We want the strain along [0001] under uniaxial stress that brings the uniaxial stress of ScNi6AsP3 (P-6m2) to 3.76 GPa, give or take 0.50 GPa. Calculations with WC, run in SIESTA, are used to find it. Runs can only be done at -2.4, -1.2, +1.2 and +2.4 %. Nothing in between is available.

The first run, at −1.2 %, gives −1.80 GPa. Because more stretching needs more tensile stress, and the current value is too low, +2.4 % is the setting to try next. It gives 4.62 GPa.

Between −1.2 % and +2.4 % the value passes the target, so +1.2 % is tried next. Result: 2.29 GPa. No setting hits the target. +1.2 % and +2.4 % are neighbours and 3.76 GPa lies between their results, but neither is within the tolerance. Closest is +2.4 % at 4.62 GPa. A straight line between the two reaches 3.76 GPa at about +2.0 %.